Which of these 9 crystals of space group P3m1 that contain nitrogen has a mean nearest-neighbour distance of 2.1840 Å, within 0.0040 Å? We calculate the mean nearest-neighbour distance with PBE in SIESTA, one candidate at a time. The mean atomic mass of all candidates is known beforehand and is given in the table.

\begin{tabular}{lr}
\hline
candidate & mean atomic mass (u) \\
\hline
TaNbN & 95.95 \\
AlGa2SbN2 & 52.70 \\
In2PN & 68.66 \\
ScB3N4 & 16.68 \\
TiNbN & 51.59 \\
Nb5MoC3N3 & 53.21 \\
TiWN & 81.90 \\
MgGeSbN & 58.18 \\
HfMo2CN2 & 68.40 \\
\hline
\end{tabular}

We can use what is known about crystals of space group P3m1 that contain nitrogen. In earlier results, those with a higher mean atomic mass mostly had a larger mean nearest-neighbour distance, and we choose the next candidate accordingly.

1. We begin with In2PN, which gives 2.3142 Å.
2. That is too high, so we turn to a crystal with a lower mean atomic mass: TiNbN, with 51.59 u. It gives 2.1291 Å.
3. A straight line through the last two results puts the target at a mean atomic mass of about 56.65 u. Of the candidates left, MgGeSbN comes nearest, with 58.18 u, and it gives 2.1658 Å.
4. From the last two results, a straight line suggests a mean atomic mass of roughly 61.45 u. Among the candidates still open, HfMo2CN2 is closest with 68.40 u. It gives 2.1791 Å.

After four runs, the search ends without a match. The results so far, together with the rule that guided the search, place the wanted crystal at a mean atomic mass between 68.40 u and 68.66 u, but none of the untried candidates falls in that range. The closest result was that of HfMo2CN2, at 2.1791 Å.